Finding the biaxial strain in the (0001) plane at which Hf2Se3S (P3m1) reaches a target density

Here the biaxial strain in the (0001) plane is varied until the density of Hf2Se3S (P3m1) comes to 7.578 g/cm³, allowing 0.020 g/cm³ either way. Each run is a PET-OMat-S+D3(BJ) calculation in UPET. Runs can be set up at -3, -2, -1 and 0 %, but not at any setting other than these.

Starting at 0 %, the calculation gives 7.340 g/cm³.

Here it helps to recall that stretching a crystal usually lowers its density. The value is currently too low, so the next run uses −2 % and gives 7.571 g/cm³.

That is within tolerance of the target, so the search stops here.